# Biaxial strain in the (001) plane needed for a chosen maximum zone-centre phonon frequency without LO shift in SiC3 (P-4m2)

The question is which biaxial strain in the (001) plane gives SiC3 (P-4m2) a maximum zone-centre phonon frequency without LO shift of 1031.5 cm⁻¹, within 3.0 cm⁻¹. It was answered by calculations with PBEsol in VASP. Bear in mind that we can only look at 0, +1.5, +3 and +4.5 %, since those are the settings for which runs can be done here.

Starting from +4.5 %, the first result is 997.9 cm⁻¹. The first run sat at one end of the available settings and its value came out too low. That leaves only the settings on one side, so the next run uses +1.5 %, which gives 1032.5 cm⁻¹. That meets the target within the tolerance, which ends the search after two runs.